Calculations with MACE-MPA-0 (MACE 0.3.16) are used to find the share of Si replaced by C that brings the density of Si (diamond) to 2.504 g/cm³, within 0.060 g/cm³. Calculations are available only at the following settings: 0, 12.5, 50, 75 and 100 %.

The first run, at 50 %, gives 3.155 g/cm³. The value exceeds the target, and the direction of change is not yet known. A run at 100 % gives 3.484 g/cm³.

The last step moved away from the target. The next run, on the other side, at 0 %, gives 2.283 g/cm³. The linear estimate is 18 %. The nearest setting, 12.5 %, is calculated next and gives 2.498 g/cm³. This lies within the tolerance, and the search ends.